Among 8 crystals of four elements, we look for a band gap of 1.05 eV, to within 0.08 eV, running LDA (VWN) in FLEUR for one candidate after another. Relaxation of the structures had been done with PBE ahead of these runs. Known values of mean atomic mass for the candidates are as follows.

```
candidate	structure	mean atomic mass (u)
BaLaInO4	I4mm	65.0
Zn2GeSnO6	R3	41.8
AlInSbAs	Pmm2	84.6
LuYSe2F2	R-3m	76.6
Sr2ZnMoO6	Fm-3m	43.3
Zn2HgAsP	P4mm	87.4
AlIn2SbAs2	P3m1	88.0
Zn2PbAsP	P4mm	88.8
```

Guiding the choice is a trend from earlier results for crystals of four elements: those with a higher mean atomic mass mostly have a smaller band gap.

With LuYSe2F2 as the starting point, the result is 1.65 eV. That is too high, so a crystal with a higher mean atomic mass is next: AlIn2SbAs2, whose mean atomic mass is 88.0 u. It gives 0.00 eV. Drawing a straight line through the last two points suggests a mean atomic mass of roughly 80.7 u, so AlInSbAs (84.6 u) is next. It gives 0.00 eV. No untried candidate has a mean atomic mass between 76.6 u and 84.6 u, which is where the results so far and the search rule place the wanted crystal. The search therefore stops here. Of all results, the one for LuYSe2F2 came closest, with 1.65 eV.